The aim is to find which of 14 crystals that contain phosphorus has an effective electron mass of 0.44 mₑ, within 0.02 mₑ, calculating one candidate at a time with PBE in GPAW 26.7.0.

Earlier calculations already provide band gap for all candidates, summarised in this table.

```
candidate     structure  band gap (eV)
Mg2ZnAsP           P3m1          0.664
Zn2Ge2AsP3           C2          0.858
CdP2             Pna2_1          1.419
Li3P           P6_3/mmc          0.726
ZnGeP2           Pna2_1          0.977
Y2CdP2Br2           R3m          0.434
Y3ZnTlP4          P-43m          1.030
Al2Ga2InAs4P         Cm          0.703
KSiSn2P3         Pmc2_1          1.082
Rb3PBr6           Fm-3m          2.539
Al2GaSb2P            Cm          0.747
GaB3P4            P-43m          0.345
AlGa5As4P2           R3          0.678
NaLiNbPS6            R3          0.707
```

Guiding the choice is a rule from earlier results for crystals that contain phosphorus: a larger band gap mostly comes with a larger effective electron mass.

1. The first candidate is Zn2Ge2AsP3, with an effective electron mass of 0.07 mₑ.
2. Too low. Next is CdP2, whose band gap of 1.419 eV is larger, with a result of 0.54 mₑ.
3. From the last two results, a straight line points to a band gap of about 1.300 eV. Closest to that is KSiSn2P3, with 1.082 eV, which gives 0.45 mₑ.

Being within the tolerance, this crystal concludes the search.